Goal: a band gap of 2.77 eV (tolerance 0.02 eV) for MgGeN2 (Pna2_1), by adjusting the biaxial strain in the (100) plane. Method: LDA in Quantum ESPRESSO. My runs are restricted to a fixed set of settings, namely 0, +1, +2 and +3 %.

I began with a run at 0 %, which gave 2.99 eV. Because the first result was too high at the extreme setting, only one side of the range is left to search. I took +2 % next and obtained 2.77 eV. The result lies within the tolerance of the target, so no further runs are needed.